It was to be found which of 13 crystals of space group P6_3mc that contain carbon reaches a maximum zone-centre phonon frequency without LO shift of 639 cm⁻¹, within 10 cm⁻¹. For this, the candidates were calculated one at a time with PET-OMat-S, using UPET 0.3.1.

From earlier calculations, the following values of volume per atom are available for the candidates:

| candidate | volume per atom (Å³) |
|---|---|
| TaBC2 | 10.78 |
| TaAlC2 | 13.26 |
| ZrC | 15.39 |
| Ti2AlMoC2 | 12.48 |
| TaGaC2 | 13.58 |
| MoSi2C3 | 11.23 |
| NbSiC2 | 12.50 |
| VAlC2 | 11.82 |
| ZrTaAlC | 15.86 |
| TaAlMoC | 14.05 |
| MoGe2C3 | 12.51 |
| VBC2 | 9.07 |
| GeSn3C2 | 20.28 |

Among crystals of space group P6_3mc that contain carbon, earlier results indicate that the maximum zone-centre phonon frequency without LO shift is mostly lower where the volume per atom is larger. This served as a guide in the search.

A value of 708 cm⁻¹ was obtained for NbSiC2, the first candidate. The result exceeded the target, and TaAlMoC, whose volume per atom was 14.05 Å³, was chosen for its larger volume per atom. It gave 633 cm⁻¹. This crystal is therefore the one that was looked for, and the search was ended there.